Task for BaO (rock salt): tune the thickness of a film with (001) faces until the electron affinity hits 0.680 eV, within 0.005 eV. All runs use r2SCAN in VASP. We can run the calculations only at 5.5, 8.2, 11 and 13.7 Å.

We begin with 5.5 Å, which yields 0.800 eV. The value from the first run, at an end of the range, is too high. The search therefore continues on the remaining side with 11 Å, and the result is 0.693 eV. The last step goes the right way but not far enough. We move on to 13.7 Å and get 0.681 eV. That is within the tolerance. The search takes three runs in total.